The question here is which strain along [0001] under uniaxial stress gives Si2GeC (R3m) a volume per atom of 15.368 Å³, to within 0.001 Å³. Calculations with PET-OMat-S, run in UPET, are used to answer it. We can perform runs at -3, -1.5, 0, +1.5 and +3 %, but at no other settings.

Run 1 is made at 0 %. It gives 15.344 Å³. The present result is too low, and stretching a crystal usually gives it more volume. This points to +1.5 % as the next setting. There the value comes out at 15.366 Å³. The last step went the right way but not far enough, so the next run is at +3 %, further on. It gives 15.368 Å³. The deviation from the target is now within the tolerance. The search therefore ends after three runs.